We want to know at which biaxial strain in the (001) plane the maximum zone-centre phonon frequency without LO shift of GaAlP2 (P-4m2) reaches 432.19 cm⁻¹, within 0.80 cm⁻¹. We answer this with MACE-MPA-0 calculations in MACE 0.3.16. Runs are available at 0, +0.5, +1 and +1.5 % and at no other settings.

At +0.5 %, the starting point, the calculation yields 434.13 cm⁻¹. This is too high. With a single run we cannot tell which direction to move, so a second run is made at +1.5 %. It gives 425.79 cm⁻¹. With the target between the values at +0.5 % and +1.5 %, the next setting is +1 %, inside that range, and it yields 429.93 cm⁻¹. Since +0.5 % and +1 % are neighbours among the available settings and the target of 432.19 cm⁻¹ lies between their results, there is nothing further to try. Neither result is within the tolerance. The nearer one belongs to +0.5 %, at 434.13 cm⁻¹. Interpolating linearly between them, the target would be met at roughly +0.73 %.